# Matching a required work function across films that contain silicon

Using PBEsol in the unnamed plane-wave code, we calculated the work function for one candidate at a time in order to find which of 10 films that contain silicon reaches 4.716 eV within 0.060 eV.

Values of mean nearest-neighbour distance for each candidate, taken from earlier calculations, are listed below.

```
candidate	crystal structure	film	mean nearest-neighbour distance (Å)
TiTaSi4(100)	Amm2	8.8 Å	2.4746
HfSi2Ge2SnN8(100)	–	14 Å, Hf at the surface	1.8068
ZrHfSi2(010)	P2_1/m	7.5 Å	2.5318
ZrSi(100)	Pnma	3.5 Å	2.5462
HfTiSi2(100)	Pmn2_1	5.5 Å	2.4763
Hf2Si(100)	I4/mcm	9.8 Å	2.6785
Ti2Nb3Si5C10(11-20)	–	8 Å, Ti at the surface	1.8970
Zr2Hf13Si10(101)	–	8 Å, Zr at the surface	2.5955
Ni2SiGe(100)	–	9 Å, Ge at the surface	2.3287
TaSi3Ge2C2(11-20)	P3m1	6.7 Å	2.0250
```

In previous work on films that contain silicon, crystals with a larger mean nearest-neighbour distance were found for the most part to have a smaller work function. This observation informed the order in which candidates were examined.

The initial candidate was ZrHfSi2(010), whose work function came out at 3.631 eV.

To raise the value, a candidate with a smaller mean nearest-neighbour distance was selected. TaSi3Ge2C2(11-20), with 2.0250 Å, gave 4.758 eV.

This crystal thus satisfies the target of 4.716 eV and concludes the search.